**Finding a set mean nearest-neighbour distance among crystals of three elements**

The question is which of 16 crystals of three elements reaches a mean nearest-neighbour distance of 2.285 Å, within 0.040 Å. Each candidate is calculated in turn, with r2SCAN in GPAW. The table gives the known mean atomic mass of each candidate.

| candidate | structure | mean atomic mass (u) |
|---|---|---|
| YTlS2 | P6_3/mmc | 89.35 |
| VSiC2 | P6_3mc | 25.76 |
| Ti2InN | P6_3/mmc | 56.14 |
| LiBeBi | P4/nmm | 74.98 |
| Ir4SiGe3 | Pm | 126.86 |
| Sc3InN | Pm-3m | 52.74 |
| MgGeO2 | R-3m | 32.23 |
| Ti2SiGe3 | C2 | 56.95 |
| MgPb2Se3 | P-3m1 | 112.60 |
| Al2CuRh | P4/mmm | 55.10 |
| Si6GeC | Cm | 31.64 |
| TaNbN2 | Pmm2 | 75.47 |
| ZrTiC2 | P4/mmm | 40.78 |
| HfGeO4 | P312 | 52.52 |
| NbCo2Ir | P4/mmm | 100.75 |
| V5CrSi2 | P-4m2 | 45.36 |

Earlier results for crystals of three elements show a trend. Those with a higher mean atomic mass mostly have a larger mean nearest-neighbour distance. This guides the choice of candidates.

Start with V5CrSi2. The run gives 2.393 Å.

The result is too high. Next is a crystal with a lower mean atomic mass: MgGeO2, with 32.23 u. It gives 2.194 Å.

A straight line through the last two results puts the target at a mean atomic mass of about 38.23 u. Closest among those left is ZrTiC2 (40.78 u), which gives 2.263 Å.

This crystal meets the target. The search is complete.